At which pressure does the lattice parameter a of HgS (zinc blende) come to 5.829 Å, within 0.004 Å? Runs with PBEsol in VASP were made to find out. Only the settings 0, 1, 2 and 3 GPa were available for the runs.

The run at 0 GPa came first and gave 5.889 Å. The result up to this point was too high, and pressure usually shortens the lattice parameters. The search therefore went on with 1 GPa, which gave 5.858 Å. A linear estimate from the last two runs put the target at about 1.9 GPa. The run was made at 2 GPa, the nearest available, and gave 5.829 Å. This was within the tolerance, and the search ended after three runs.

A record of all runs, in the order in which they were performed, is given below.

```
pressure (GPa)  a (Å)
0               5.889
1               5.858
2               5.829
```